The question is which pressure gives Cu3Sn (Pmmn) a mean nearest-neighbour distance of 2.596 Å, to within 0.002 Å, and it is answered by MACE-MPA-0 calculations in MACE. Calculations are available only at 0, 3, 6 and 9 GPa, so the answer has to be chosen from among these settings.

A first calculation at 0 GPa yields 2.636 Å.

As the value we have is too high, we use the fact that pressure usually brings the atoms closer together to decide where to go next. This points to 3 GPa, for which the calculation gives 2.622 Å.

A linear estimate based on the last two runs gives about 8.6 GPa. The nearest possible setting, 9 GPa, yields 2.595 Å.

With this result inside the tolerance, the search is finished.